Using LAMMPS with EAM, we search for the pressure at which the mean nearest-neighbour distance of Fe2Co3Au3 (Pmmm) comes to 2.57 Å within 0.01 Å. The calculations are limited to a fixed set of settings, namely 0, 4, 8 and 16 GPa.

The search begins at 0 GPa, with a result of 2.61 Å.

It is well established that pressure usually brings the atoms closer together. With the current value too high, the sensible next choice is 8 GPa, and it yields 2.57 Å.

Since this lies within the tolerance, no further runs are needed.